## Setting the maximum zone-centre phonon frequency without LO shift of WMoO6 (P4mm) with the biaxial strain in the (001) plane: a worked example

In this example we search for a value of the biaxial strain in the (001) plane. At that value, the maximum zone-centre phonon frequency without LO shift of WMoO6 (P4mm) should be 1042 cm⁻¹, give or take 4 cm⁻¹. We use PBEsol in VASP for every run. Keep in mind that only a few settings are available. They are -3, -2, -1 and 0 %.

Our starting point is 0 %. There the calculation gives 1009 cm⁻¹. A result that is too low at the outermost setting leaves only one direction open. The subsequent run therefore used −1 %, for which the value was 1042 cm⁻¹. This value lies within the tolerance. The search ends after two runs.